Question: at which pressure does the density of Cs2AgBiBr6 (Fm-3m) reach 5.19 g/cm³, within 0.03 g/cm³? We answer this with r2SCAN+D3(BJ) calculations in VASP 6.6.1. Only the settings 0, 1.5, 3 and 4.5 GPa are available for runs.

The first run, at 0 GPa, gives 4.94 g/cm³.

The last result is too low. The relevant physics is that pressure raises the density. 1.5 GPa lies on the side this suggests. Its result is 5.18 g/cm³. This matches 5.19 g/cm³ within the tolerance. No further runs are needed.